For HfTi2 (C2/m), the mean nearest-neighbour distance is to reach 2.884 Å, within 0.005 Å. The thickness of a film with (100) faces needed for this is found with PBE calculations in the unnamed plane-wave code. Runs are available only at 5.3, 10.6, 15.9 and 21.2 Å.

The first setting is 5.3 Å. It gives 2.780 Å. Too low a result at the end of the range leaves only one direction open. The first run gave such a result. The next run therefore uses 10.6 Å. It yields 2.848 Å. The result moved the right way, not far enough. The search goes on to 15.9 Å, which gives 2.872 Å. This is closer, but still short of the target. The next run goes on to 21.2 Å. It gives 2.885 Å. The result is close enough to the target. The search took four runs.